### Searching crystals that contain lead for a target bulk modulus

Which of 13 crystals that contain lead has a bulk modulus of 43 GPa, to within 5 GPa? We calculate the bulk modulus one candidate at a time with MACE-MPA-0 in MACE.

The table below lists the formation energy of each candidate, taken from earlier calculations.

| candidate | structure | formation energy (eV/atom) |
|---|---|---|
| PbSe | rock salt | −0.58 |
| LaInRh2Pb | I4mm | −0.42 |
| ZrNbPb2O6 | Fm-3m | −2.31 |
| Pb2SO | R-3m | −0.74 |
| CaPb3 | Cu3Au type | −0.32 |
| ZnCu2PbTe4 | Aem2 | −0.19 |
| Ge3SnPb2 | I-4m2 | 0.18 |
| BaHf2PbO6 | P4/mmm | −3.11 |
| Si2GePbN4O2 | P1 | −0.87 |
| Ge7Pb | Pmm2 | 0.10 |
| RuPbO4 | P-42_1m | −1.08 |
| Sn2Pb2Te3Se | Pmmm | −0.39 |
| ZrTaPb2O6 | Fm-3m | −2.40 |

Earlier work on crystals that contain lead shows that their bulk moduli mostly fall as their formation energies grow, so the formation energy of a candidate is a fair guide to its bulk modulus.

1. The search begins with ZrTaPb2O6. Its calculated bulk modulus is 152 GPa.
2. This is too high, so we go to a crystal with a higher formation energy: CaPb3, whose formation energy is −0.32 eV/atom. It gives 36 GPa.
3. A linear estimate from the last two results places the target near a formation energy of −0.45 eV/atom. The closest remaining candidate is LaInRh2Pb, with −0.42 eV/atom. It gives 79 GPa.
4. Too high, so we pick a higher formation energy. For Sn2Pb2Te3Se, with −0.39 eV/atom, we get 39 GPa.

This crystal meets the target of 43 GPa, so the search stops after four runs.